**Setting the density of ZrWC2 (Pmm2) by varying the strain along [001] under uniaxial stress**

At which strain along [001] under uniaxial stress does the density of ZrWC2 (Pmm2) reach 10.505 g/cm³, within 0.009 g/cm³? Calculations with r2SCAN in VASP 6.6.1 answer this. Runs can only be done at -3, -2, -1 and 0 %. Nothing in between is available.

At 0 %, the first calculation yields 10.445 g/cm³. The value so far is too low. Since stretching a crystal usually lowers its density, the next run moves to −2 %, which gives 10.565 g/cm³. A straight line through the two latest runs crosses the target at about −1.0 %. The run at −1 %, nearest to this, gives 10.505 g/cm³. The target of 10.505 g/cm³ is met within the tolerance, and the search finishes after three runs.